Finding the right strain along [0001] under uniaxial stress for a target uniaxial stress of Zn2SiGeSe6 (R3)

For Zn2SiGeSe6 (R3), which strain along [0001] under uniaxial stress brings the uniaxial stress to -0.65 GPa, give or take 0.07 GPa? We find out by running HSE06+D3(BJ) in the unnamed plane-wave code. In this set of calculations, runs are possible at -1.5, -0.75, +0.75 and +1.5 % and nowhere in between.

Starting at +0.75 %, we obtain 0.31 GPa. So far the result is too high. We know that more stretching needs more tensile stress. That points us to -1.5 %, and this run gives -0.69 GPa.

That meets the target, so we stop after two runs. Interpolated between the runs, the setting for exactly -0.65 GPa comes out near -1.410 %.